The elastic constant C44 of crystals of space group R-3m that contain palladium: selecting a candidate with a desired value

Among 10 crystals of space group R-3m that contain palladium, a crystal is sought with an elastic constant C44 of 53 GPa, within a tolerance of 1 GPa. The elastic constant C44 of each candidate is calculated in turn with SevenNet-0, using SevenNet. For each candidate, the formation energy has been determined in earlier calculations. These values are collected below.

```
candidate   formation energy (eV/atom)
Fe2Co3Pd3                       0.0183
AlPd                           -0.7804
Pd3GePb2                       -0.2708
CoPdRu2Si8                     -0.3971
LiY3Zn2Pd2                     -0.4227
In2Pd3Ge                       -0.4571
FePd                           -0.0652
Co3NiPd4                        0.0896
CoNi3Pd4                        0.0797
NaPd4Sb2                       -0.4595
```

The choice is guided by a trend in earlier results for crystals of space group R-3m that contain palladium: those with a higher formation energy mostly show a higher elastic constant C44. The first calculation, for FePd, gives an elastic constant C44 of 46 GPa. This result is too low, so a crystal with a higher formation energy is taken next: Fe2Co3Pd3, with a formation energy of 0.0183 eV/atom. It gives 28 GPa. Contrary to the rule of thumb, the calculation for Fe2Co3Pd3 moves the result away from the target, so factors other than the formation energy must play a part. The search continues. To raise the result, the search moves to a higher formation energy, selecting Co3NiPd4 (0.0896 eV/atom). The value obtained is 53 GPa. This crystal thus satisfies the criterion, and the search ends here.